Adjusting the thickness of a film with (110) faces to reach a set mean nearest-neighbour distance in PbS (rock salt)

The thickness of a film with (110) faces at which the mean nearest-neighbour distance of PbS (rock salt) attains 2.7923 Å, within 0.0050 Å, was located by means of PBEsol calculations in Quantum ESPRESSO. Runs are available at 4.2, 8.3, 12.5 and 16.7 Å and at no other settings.

At 4.2 Å, the initial run gave a value of 2.6995 Å. An extreme setting was used for the first run, and its value fell short of the target. The remaining candidates therefore all lay to one side of it. Moving to 8.3 Å gave 2.7316 Å. Since the step did not go far enough, the next point was taken beyond it, at 12.5 Å, giving 2.7635 Å. The last step moved in the right direction but not far enough, so the next calculation was made further on, at 16.7 Å. It gave 2.7904 Å. With this value inside the tolerance, the search was concluded.